Target: a band gap of 0.434 eV (tolerance 0.060 eV) among 14 crystals of space group P3m1 that contain selenium. I run LDA in FLEUR on one candidate after another. Before these calculations I had relaxed all crystal structures with PBE. I already have the mean atomic mass for each of them:

```json
[
  {"candidate": "Zn2CdTeSe2", "mean atomic mass (u)": 88.12},
  {"candidate": "Cd5HgTe4Se2", "mean atomic mass (u)": 119.25},
  {"candidate": "Cd3SeS2", "mean atomic mass (u)": 80.05},
  {"candidate": "MgCd2TeSe2", "mean atomic mass (u)": 89.11},
  {"candidate": "Mg4Te3Se", "mean atomic mass (u)": 69.87},
  {"candidate": "ZnCd2Se3", "mean atomic mass (u)": 87.85},
  {"candidate": "Mg3Te2Se", "mean atomic mass (u)": 67.85},
  {"candidate": "MgCd3Te2Se2", "mean atomic mass (u)": 96.83},
  {"candidate": "Cd4Hg2Se5S", "mean atomic mass (u)": 106.48},
  {"candidate": "MgZnSe2", "mean atomic mass (u)": 61.91},
  {"candidate": "Pb3SeS2", "mean atomic mass (u)": 127.45},
  {"candidate": "Zn5HgTe4Se2", "mean atomic mass (u)": 99.65},
  {"candidate": "BeCd3Te2Se2", "mean atomic mass (u)": 94.92},
  {"candidate": "ZnCd3Te2Se2", "mean atomic mass (u)": 101.97}
]
```

I go by a trend from earlier results for crystals of space group P3m1 that contain selenium: the ones with a higher mean atomic mass mostly have a smaller band gap.

I begin with Mg4Te3Se and get 1.738 eV. Since the value is too high, I pick Cd4Hg2Se5S, whose mean atomic mass is higher at 106.48 u. Result: 0.000 eV. Drawing a straight line through the last two points, I expect the target near a mean atomic mass of 97.34 u. I take MgCd3Te2Se2 (96.83 u) and get 0.232 eV. Taking the last two results as a straight line, the target lies at a mean atomic mass near 88.43 u, so I calculate Zn2CdTeSe2 (88.12 u) next: 0.184 eV. The result for Zn2CdTeSe2 moved away from the target, against the rule of thumb, so mean atomic mass is not all that counts. I carry on. Since the value is too low, I pick Cd3SeS2, whose mean atomic mass is lower at 80.05 u. Result: 0.389 eV. This is the crystal sought. Search finished after five runs.